Among 14 crystals of four elements, the workflow searches for one with a formation energy of −1.5101 eV/atom within 0.1000 eV/atom. The formation energy is obtained from PBEsol calculations in SIESTA 5.4.2, one candidate at a time.

Earlier calculations provide the volume per atom for every candidate, as shown in the following table.

| candidate | volume per atom (Å³) |
|---|---|
| AgAsPI (Pmm2) | 23.414 |
| Na4SrCO (P-6m2) | 20.444 |
| Lu3CuTe2S3 (P-62m) | 34.878 |
| Sr2LaTaO6 (R-3) | 15.079 |
| ZrMn2SnO6 (R3) | 11.986 |
| Ca6SiCO2 (Fm-3m) | 19.216 |
| Y2Au2S3O (Pm) | 20.312 |
| LiNb4O5F (P4/mmm) | 12.695 |
| TaNb2Al7Cu2 (Cm) | 15.215 |
| TaNb2VN4 (P-6m2) | 10.163 |
| WSiC2O8 (Pm) | 10.210 |
| YGa3B4O12 (R32) | 9.683 |
| ZrTaSiC (R3m) | 14.734 |
| Mg6Te4SeS (Cm) | 23.807 |

Among crystals of four elements, a larger volume per atom has mostly gone with a higher formation energy in earlier results. This trend guides the choice of candidates.

The first crystal to be calculated is WSiC2O8, and the result is −1.2943 eV/atom.

Because the value is too high, the search turns to YGa3B4O12, which has a smaller volume per atom (9.683 Å³). The calculation gives −2.4618 eV/atom.

The result is below the target. The search therefore moves to a crystal with a larger volume per atom, TaNb2VN4 (10.163 Å³), which gives −1.5697 eV/atom.

This value matches −1.5101 eV/atom within the tolerance, so this crystal is the one that was looked for.